For SiGe9 (R3m) I wanted the biaxial strain in the (0001) plane at which the density reaches 5.35 g/cm³, within 0.02 g/cm³. I searched for it with LDA calculations in CP2K. The settings are limited to -3.6, -2.4, -1.2 and 0 %, so any run has to use one of them.

The search began at 0 %, with a result of 5.25 g/cm³.
The value so far is too low. Since stretching a crystal usually lowers its density, I moved to -2.4 %, which gave 5.46 g/cm³.
A linear estimate from the last two runs points to about -1.1 %. I used -1.2 %, the closest available setting, and it gave 5.35 g/cm³.
Since this lies within the tolerance, no further runs were needed. The search took three runs in total.